### Finding the strain along [001] under uniaxial stress at which ZnS (zinc blende) reaches a chosen birefringence

Our question concerns ZnS (zinc blende): for which strain along [001] under uniaxial stress is its birefringence equal to 0.0100, within a tolerance of 0.0020? We answer it by calculation, using VASP 6.6.1 with PBEsol. It should be kept in mind that runs are possible at -2, -1, 0, +1 and +2 % and at no other settings.

The first run, at 0 %, gives 0.0000. So far the result is too low. To find out which direction raises it, we try -2 % and obtain -0.0220. A linear estimate from the last two runs places the target near +0.9 %. The closest setting we can use is +1 %, and there the result is 0.0110. This lies within the tolerance, and we stop the search at this point.